# Search over pressure for a wanted minimum direct gap in AlAs (zinc blende)

Search over pressure for AlAs (zinc blende), target minimum direct gap 1.65 eV within 0.01 eV, using rVV10 in Quantum ESPRESSO. Choice of setting is restricted to 0, 0.5, 1, 1.5 and 2 GPa.

Beginning at 0 GPa: 1.54 eV. Value too low at the extreme setting of the first run. That leaves settings on one side only. Next: 0.5 GPa, giving 1.60 eV. The last two points, joined by a straight line, give about 0.92 GPa. Closest available is 1 GPa, giving 1.65 eV. This is within tolerance, and the search ends after three runs.